Screening of crystals that contain zinc for a target band gap

This record covers a search among 10 crystals that contain zinc for a band gap of 3.6 eV within 0.1 eV. The band gap of each candidate was calculated individually, using PBE in GPAW.

From earlier calculations, the mean nearest-neighbour distance was available for every candidate:

\begin{tabular}{lr}
\hline
candidate & mean nearest-neighbour distance (Å) \\
\hline
ZnCdTe2 (P-4m2) & 2.7285 \\
MgZn2SeS2 (P3m1) & 2.3890 \\
ZnCO3 (R-3c) & 1.4650 \\
MgZn2CdSn2O8 (Pm) & 2.0004 \\
Li2ZnAg4Pb (R-3m) & 2.7340 \\
ZnCd3O4 (Pm-3m) & 2.3381 \\
Cs2Zn3SN2 (P6/mmm) & 2.4836 \\
Zn2GeSbP (P4mm) & 2.6837 \\
ZnAl (WC type) & 2.8133 \\
ZnSn2Te2Se (P3m1) & 2.8340 \\
\hline
\end{tabular}

The candidates were ordered using a trend found in earlier results for crystals that contain zinc: those with a larger mean nearest-neighbour distance mostly had a smaller band gap.

1. The initial candidate, Li2ZnAg4Pb, yielded a band gap of 0.0 eV.
2. Too low. The next candidate, ZnCO3, had a smaller mean nearest-neighbour distance (1.4650 Å) and gave 3.6 eV.

This crystal matched the requirement, and the search ended after two runs.